# Finding a crystal with a given ionisation energy among films with (100) faces

Suppose we want a crystal with an ionisation energy of 4.73 eV, give or take 0.09 eV, among 15 films with (100) faces. We calculate the ionisation energy of the candidates one by one with PBEsol, using VASP. Before starting, it helps to look at the mean nearest-neighbour distance of the candidates, which earlier calculations have already provided.

```
candidate,crystal structure,film,mean nearest-neighbour distance (Å)
In2PN(100),Pmn2_1,7.6 Å,2.214
Al2Ga3Sb5(100),Imm2,8.7 Å,2.647
Al2Ga2InP5(100),Imm2,5.9 Å,2.370
Zn5TeSe2S2(100),Imm2,4.0 Å,2.316
Hg5Te4S(100),Imm2,6.8 Å,2.675
GaInAs2(100),–,"12 Å, As at the surface",2.485
GaInTeS(100),Pmn2_1,6.1 Å,2.517
Al4InAs2P3(100),Imm2,4.0 Å,2.342
MgF2(100),rutile,4.6 Å,1.920
SnPbTeSe(100),P4/nmm,6.6 Å,2.804
AlGa4Sb5(100),Imm2,4.3 Å,2.607
Ag2S(100),Cmcm,4.6 Å,2.355
Si4C(100),I-4m2,3.5 Å,2.028
LaTaSi2O8(100),I-4m2,3.4 Å,1.729
MgScSe2I(100),I-4m2,8.5 Å,2.635
```

Earlier results for films with (100) faces show that those with a larger mean nearest-neighbour distance mostly have a lower ionisation energy. We used this to guide our choice of candidates.

1. Our first choice is Al2Ga2InP5(100), with a calculated ionisation energy of 5.23 eV.
2. The result is above the target. Following the rule of thumb, we turn to a larger mean nearest-neighbour distance and try GaInAs2(100) (2.485 Å), which gives 5.00 eV.
3. A straight line through the last two results puts the target at a mean nearest-neighbour distance of about 2.620 Å. Of the candidates left, AlGa4Sb5(100) comes nearest, with 2.607 Å, and it gives 4.89 eV.
4. From a linear estimate based on the last two results, a mean nearest-neighbour distance of about 2.784 Å should reach the target. The best match left is SnPbTeSe(100), at 2.804 Å, which gives 4.25 eV.
5. The last two results define a straight line, which meets the target at a mean nearest-neighbour distance of about 2.656 Å. Of the remaining candidates, Al2Ga3Sb5(100) with 2.647 Å is nearest to this, and it gives 4.67 eV.

With this result the crystal meets the requirement, and the search stops.